# Search over biaxial strain in the (001) plane for a target density of BiVO4 (P4/nbm)

At which biaxial strain in the (001) plane does the density of BiVO4 (P4/nbm) reach 7.02 g/cm³, within 0.01 g/cm³? This is determined by calculations with MACE-MPA-0 in MACE 0.3.16. The available settings are limited to -2, -1, 0, +1 and +2 %.

Run 1, at 0 %: 6.87 g/cm³.
The value so far is too low. Since stretching a crystal usually lowers its density, the next setting was taken on the side this indicates: −2 %, which gave 7.02 g/cm³.
This is within the tolerance, and the search ends.